Among 14 crystals that contain boron, one with a formation energy of -0.478 eV/atom is sought, within 0.030 eV/atom. The candidates are calculated one by one with r2SCAN+D3(BJ) in VASP.

The following values of the mean nearest-neighbour distance were calculated earlier. There is one per candidate.

| candidate | mean nearest-neighbour distance (Å) |
|---|---|
| Sc3B5N8 (P3m1) | 1.76 |
| B2PN (Cm) | 1.61 |
| AlB3As2N2 (Imm2) | 1.76 |
| B7SbP8 (Pmm2) | 1.88 |
| Al2B2PN3 (Fmm2) | 1.74 |
| GaBAsN (Amm2) | 1.67 |
| ScB5N6 (P3m1) | 1.55 |
| InB3P2N2 (Cm) | 1.67 |
| B2PN (Amm2) | 1.58 |
| B4PN3 (P-6m2) | 1.57 |
| B2PN (Pmc2_1) | 1.69 |
| InB3N4 (C2/m) | 1.55 |
| GaB3As2N2 (Imm2) | 1.76 |
| B2PN (P-6m2) | 1.68 |

The choice of candidate relies on earlier results for crystals that contain boron. In those results, the formation energy is mostly higher where the mean nearest-neighbour distance is larger. Candidate one is B7SbP8. Its calculated formation energy is 0.249 eV/atom. The last result is too high. A smaller mean nearest-neighbour distance should help, so GaBAsN (1.67 Å) is calculated. It gives -0.351 eV/atom. A linear estimate from the last two results points to a mean nearest-neighbour distance near 1.63 Å. The closest remaining candidate is B2PN (Cm) (1.61 Å). Its result is -0.449 eV/atom. The search is complete after three runs. This crystal meets the target.